This search looks for the isotropic strain that brings the shortest interatomic distance of ZnO (wurtzite) to 1.878 Å within 0.002 Å, using the unnamed plane-wave code with r2SCAN. The settings available for a run are -5.03, -4.77, -1.16, -1.02, -0.75, -0.28, 0, +0.15, +1.2 and +5.34 %, and nothing in between.

Our first setting is 0 %, which gives 1.970 Å.

The result so far is too high. Since stretching the lattice lengthens the bonds, the next run moves to −0.28 %, which gives 1.965 Å.

Drawing a straight line through the last two points puts the target near −5.15 %. We run at −5.03 %, the closest setting we can use, and get 1.871 Å.

From the last two runs, a linear estimate lands at about −4.68 %. The closest setting we have is −4.77 %. There the value is 1.877 Å.

This is within the tolerance of the target, so the search stops here.